Find the biaxial strain in the (010) plane at which SiGeSn2O8 (Cmm2) has a band gap of 2.14 eV, within 0.04 eV. The runs use PBEsol in VASP 6.6.1. We may compute the crystal at -3.6, -2.4, -1.2 and 0 % and at no other setting.

At −1.2 %, the first run gives 1.67 eV. One run below the target fixes no direction, so a second is made at 0 %, giving 1.43 eV. A linear estimate gives about −3.6 %. The nearest setting that can be run is −3.6 %. It gives 2.15 eV. This matches 2.14 eV within the tolerance, which ends the search.